Among 11 crystals that contain aluminium, one with a formation energy of -0.46 eV/atom, within 0.10 eV/atom, was searched for by calculating candidates one by one with SevenNet-l3i5 in SevenNet. As a starting point, the following table gives the mean nearest-neighbour distance of each candidate from earlier calculations.

```
candidate    structure  mean nearest-neighbour distance (Å)
Al3Ag             Cmmm                               2.7788
Al2Cd4AuIr         R3m                               2.7221
YAl6GaO12           P1                               1.8246
TaAl2Ni          I-4m2                               2.6686
Lu3Al4InO12         R3                               1.9497
Al4SbAs2P          R3m                               2.4717
Al5InN6             R3                               1.9213
Al2Mo        CdI2 type                               2.6145
Mg2NbAlO6        Fm-3m                               2.0351
LiAl2AgO4        P-6m2                               1.8966
TiAlRu2         P4/mmm                               2.6390
```

Guided by earlier results for crystals that contain aluminium, candidates were chosen on the basis that a larger mean nearest-neighbour distance mostly goes with a higher formation energy among them.

We began with TiAlRu2, whose formation energy comes out as -0.77 eV/atom.

Next, Al2Cd4AuIr was chosen for its larger mean nearest-neighbour distance of 2.7221 Å, since the previous value was too low. It yields -0.13 eV/atom.

Following the linear estimate of about 2.6793 Å for the mean nearest-neighbour distance, the next candidate was TaAl2Ni (2.6686 Å), which yields -0.37 eV/atom.

Since its value matches the target of -0.46 eV/atom within the tolerance, this crystal is the one that was looked for.